**Targeting a specified maximum zone-centre phonon frequency without LO shift in ScAlIn4N6 (P3m1) through control of pressure**

The question addressed is which pressure brings the maximum zone-centre phonon frequency without LO shift of ScAlIn4N6 (P3m1) to 820 cm⁻¹, within 5 cm⁻¹. Answers are obtained from PET-OMat-S calculations carried out in UPET. Within this study, a crystal can be evaluated at 0, 5, 10, 15 and 20 GPa only.

The search begins at 15 GPa, where the result is 796 cm⁻¹.

As the result falls short of the target and its dependence on the setting is not yet known, a second point is taken at 5 GPa, which gives 744 cm⁻¹.

A linear estimate from the last two runs places the target near 19.6 GPa. The closest setting available is 20 GPa, which yields 819 cm⁻¹.

The result lies within the tolerance, so the search is concluded.

The complete set of runs, arranged in the order in which they were made, is given in the table below.

```
pressure (GPa)	max. phonon at Γ, no LO shift (cm⁻¹)
15	796
5	744
20	819
```